Finding the strain along [0001] under uniaxial stress that gives Li2TaNbO6 (R3) a chosen volume per atom

Which strain along [0001] under uniaxial stress gives Li2TaNbO6 (R3) a volume per atom of 10.69 Å³, within 0.01 Å³? We find out by calculation with optB88-vdW in SIESTA 5.4.2. Only the settings -3, -2, -1 and 0 % are open to us.

First run: at 0 %, the result is 10.79 Å³. So far the value is too high. We know that stretching a crystal usually gives it more volume. The search therefore moves to -1 %. The result is 10.74 Å³. Draw a straight line through the last two results. It meets the target near -2.0 %. We run the nearest setting, -2 %, and get 10.69 Å³. The result is close enough to 10.69 Å³. The search is complete after three runs.